For Li2La2Ge3 (Cmcm), we look for the share of Ge replaced by Si that brings the volume per atom to 20.98 Å³, allowing a tolerance of 0.03 Å³. Each run is a calculation with PBEsol in VASP. The calculations are limited to a fixed set of settings, namely 0, 16.7, 66.7, 83.3 and 100 %, and no values in between are available.

At 16.7 %, the starting point, the result is 20.83 Å³.

The value is below the target. With a single point the direction is not yet known, so a second run follows at 83.3 %. It gives 20.42 Å³.

The step led away from the target, so we switch to 0 % on the other side, which gives 20.98 Å³.

With this the target of 20.98 Å³ is reached within the tolerance, and the search ends after three runs.

It helps to have the runs side by side, so here they are in the order in which they were performed.

| share replaced (%) | volume per atom (Å³) |
|---|---|
| 16.7 | 20.83 |
| 83.3 | 20.42 |
| 0 | 20.98 |